I have 14 crystals that contain sodium to choose from, and I want one with a formation energy of -0.70 eV/atom within 0.09 eV/atom. I compute the formation energy for one candidate at a time, with PBE in VASP 6.6.1. Before choosing, I collected the volume per atom of each candidate from earlier calculations, as shown in the following table.

```
candidate      structure  volume per atom (Å³)
Na2AlInSi4O12         C2                  11.2
NaW7               P-4m2                  16.5
KNa3Se2            P-4m2                  29.8
K6Na3MnBi4      P6_3/mmc                  36.8
NaLiNbPS6             R3                  24.5
Na3BrCl2           P-6m2                  24.8
NaBiP2Se6           P2_1                  26.9
NaCuCl2           P4/mmm                  19.5
NaBO2               Amm2                  11.5
Na2Bi2SeO3          Imm2                  21.5
NaInO             P4_222                  22.3
BaNa2MgPNO8           P3                  12.2
NaCuO2              C2/m                  12.2
NaSbF4              R-3m                  14.9
```

I used a trend from earlier results for crystals that contain sodium. Those with a larger volume per atom mostly also have a higher formation energy.

The first candidate is BaNa2MgPNO8, with a formation energy of -1.91 eV/atom. The value is below the target. I therefore chose NaInO, with its larger volume per atom of 22.3 Å³, and got -0.76 eV/atom. This crystal is the one that matches the target of -0.70 eV/atom, so the search is complete.